We look for a crystal among 15 sheets that contain sulfur with an electron affinity of 5.1 eV. A deviation of up to 0.1 eV is accepted. Each candidate is calculated separately with GPAW at the LDA level. Before these calculations, all structures had been relaxed with PBE. The table below shows the band gap for each candidate. These values come from earlier calculations.

<table>
<tr><th>candidate</th><th>band gap (eV)</th></tr>
<tr><td>BaCaBi2S4F2</td><td>0.777</td></tr>
<tr><td>Bi6Te6SeS2</td><td>0.795</td></tr>
<tr><td>Bi2Sb2Te3SeS2</td><td>0.554</td></tr>
<tr><td>NbReS4</td><td>1.202</td></tr>
<tr><td>Bi2Sb2Se3S3</td><td>0.475</td></tr>
<tr><td>WMo2S6</td><td>1.676</td></tr>
<tr><td>BiSbSeS2</td><td>0.505</td></tr>
<tr><td>MnPtSe2S2</td><td>0.239</td></tr>
<tr><td>Sc2Sb2Te3SeS2</td><td>0.696</td></tr>
<tr><td>NbReWS6</td><td>1.261</td></tr>
<tr><td>ZrTiSnS6</td><td>0.336</td></tr>
<tr><td>InBiS3</td><td>1.587</td></tr>
<tr><td>ZrS2</td><td>1.078</td></tr>
<tr><td>BiAsS3</td><td>0.890</td></tr>
<tr><td>MoS3</td><td>1.037</td></tr>
</table>

The choice is guided by earlier results for sheets that contain sulfur. They show that a larger band gap mostly comes with a smaller electron affinity.

Candidate 1 is MnPtSe2S2. It gives 5.6 eV. Since the value is too high, we look for a larger band gap. Sc2Sb2Te3SeS2 has 0.696 eV. It gives 4.9 eV. The last two results suggest, by a straight line, a band gap of about 0.565 eV. Among those left, Bi2Sb2Te3SeS2 is nearest with 0.554 eV. It yields 5.1 eV. This is the crystal the search was after. It took three runs to find it.